I want to find which of 8 crystals that contain arsenic has an effective hole mass of 0.27 mₑ, within 0.01 mₑ. I calculate the effective hole mass for one candidate at a time with PBEsol in GPAW with local orbitals. The crystal structures had been relaxed with r2SCAN before these calculations.

Listing the band gap of each candidate, taken from calculations done before:

| candidate | band gap (eV) |
|---|---|
| Be2SiGeAsP3 (P1) | 0.7 |
| Be2SiGeAs2P2 (P1) | 0.7 |
| Be2SiGeAs4 (I-4) | 0.6 |
| Be2SiSnAs4 (I-4) | 0.7 |
| Be2SiGeAs3P (P1) | 0.6 |
| Be2SiSnSbAs3 (P1) | 0.3 |
| InAsS4 (I-4) | 1.8 |
| BAs (zinc blende) | 1.2 |

For crystals that contain arsenic, earlier results suggest that when the band gap is larger, the effective hole mass is mostly larger as well. That guides my next pick.

I started with Be2SiGeAs4 and got 0.19 mₑ. The result is below the target, so I picked Be2SiGeAsP3, with a larger band gap of 0.7 eV. Result: 0.26 mₑ. Good enough: this crystal meets the target, and it took two runs.